Data on Si7Ge8Sn (Pm): strain normal to the plane versus biaxial strain in the (100) plane

At which biaxial strain in the (100) plane does the strain normal to the plane of Si7Ge8Sn (Pm) come to 0.6 %, within 0.1 %? The question was answered with PBEsol calculations carried out in VASP 6.6.1. Runs are available at -2, -1, +1 and +2 % and at no other settings, which means the setting in question can only be one of these.

The first run, at +2 %, gives −1.3 %. It is known that a crystal that is stretched in a plane usually gets thinner across it. With the current value too low, this pointed the search toward −1 %, and the run there gave 0.6 %. Since the value is within the tolerance, the search ends at this run, having used two runs in total.